To find the biaxial strain in the (001) plane for which the volume per atom of NiAg4PdSn2 (Pm) is 16.89 Å³ (within 0.02 Å³), I ran a series of PBEsol calculations in VASP. Only 0, +1, +2 and +3 % can be used as settings.

I started at 0 %, which gives 16.66 Å³.

The value so far is too low. Since stretching a crystal usually gives it more volume, I moved to +1 %, which gave 16.76 Å³.

A linear estimate from the last two points gives about +2.3 %, so I chose the nearest available setting, +2 %. This yields 16.89 Å³.

The value is within the tolerance, so the search was complete after three runs.